Searching crystals that contain cadmium for a target band gap

Using r2SCAN in GPAW 26.7.0, we calculate the band gap of 13 crystals that contain cadmium one at a time until we find one that reaches 1.6 eV within 0.1 eV.

The following table summarises the formation energy for all candidates, as obtained in earlier calculations.

| candidate | structure | formation energy (eV/atom) |
|---|---|---|
| Mg3ZnCd4Te5Se3 | Pm | −0.8295 |
| CdCu2 | I4/mmm | 0.0426 |
| Cd2Ge2AsP3 | C2 | −0.1661 |
| Cd2PI | P3m1 | −0.3782 |
| AlCd2AgS4 | I-42m | −0.8757 |
| Cd2SeS | P6_3mc | −0.7811 |
| Zn2CdPb | F-43m | 0.2871 |
| SrCd | CsCl type | −0.3387 |
| CdAu2GeTe4 | Amm2 | −0.1155 |
| ZnCd3O4 | P-6m2 | −1.2201 |
| HfCd4SnO8 | P2/m | −1.9190 |
| CdAs2 | I4_122 | −0.1525 |
| BeCdSn2As4 | I-42m | −0.2226 |

For crystals that contain cadmium, earlier results suggest that the formation energy and the band gap tend to move in opposite directions: a higher formation energy mostly comes with a smaller band gap. This helps us choose among the candidates. We start with ZnCd3O4, whose band gap comes out as 0.0 eV. As the last result is too low, we pick HfCd4SnO8, whose formation energy of −1.9190 eV/atom is lower, and find 1.5 eV. Since this is within the tolerance of the target, this crystal is the one we were looking for.